Among crystals of space group R3m that contain sulfur, one crystal with the wanted formation energy

The task is to find, among 13 crystals of space group R3m that contain sulfur, one whose formation energy equals -0.377 eV/atom to within 0.020 eV/atom. Candidates are calculated one after another with PBE+D3(BJ), using Quantum ESPRESSO.

Each candidate's mean nearest-neighbour distance is known from earlier work of this kind and is shown in the following table.

| candidate | mean nearest-neighbour distance (Å) |
|---|---|
| Bi2Sb2Te2Se3S | 2.85 |
| ZnCd2HgSe2S2 | 2.49 |
| Al2SeS | 2.38 |
| Bi2TeSeS | 2.95 |
| In4TeSe2S | 2.68 |
| ZnCdSeS | 2.41 |
| Al4TeSe2S | 2.47 |
| InSb3Se3S3 | 2.74 |
| In4TeSeS2 | 2.65 |
| InBi2SbS6 | 2.70 |
| GaAgSeS | 2.45 |
| Al4TeSeS2 | 2.44 |
| Ga4TeSe2S | 2.47 |

Previous results for crystals of space group R3m that contain sulfur reveal that the mean nearest-neighbour distance and the formation energy tend to rise together, those with a larger mean nearest-neighbour distance mostly having a higher formation energy. This helps to narrow the search. Calculated first, ZnCd2HgSe2S2 has a formation energy of -0.524 eV/atom. The result falls short of the target, and the search turns to a larger mean nearest-neighbour distance. The choice is In4TeSe2S, at 2.68 Å, which yields -0.434 eV/atom. Linear estimation gives a mean nearest-neighbour distance of about 2.80 Å for the target. Among the candidates left, Bi2Sb2Te2Se3S lies nearest at 2.85 Å, and its result is -0.253 eV/atom. A linear estimate from the last two results gives a mean nearest-neighbour distance of about 2.73 Å. InSb3Se3S3 is nearest among those left. Its mean nearest-neighbour distance is 2.74 Å, and it gives -0.364 eV/atom. This is the crystal the search was meant to find, and it took four runs to reach it.